# Finding the thickness of a film with (10-10) faces that gives AlN (wurtzite) a chosen mean nearest-neighbour distance

In this part I wanted to find out at which thickness of a film with (10-10) faces the mean nearest-neighbour distance of AlN (wurtzite) reaches 1.8449 Å, within 0.0030 Å. To answer this I ran calculations with PBEsol in GPAW. Only 5.4, 8.1, 10.8 and 13.5 Å could be used as settings in my runs.

I began with a run at 5.4 Å, which gave 1.8008 Å. I began with the extreme setting, but the value it gave was too low. All remaining settings lay on one side of it. With 10.8 Å I obtained 1.8455 Å. That is close enough to the target of 1.8449 Å, and the search ended after two runs.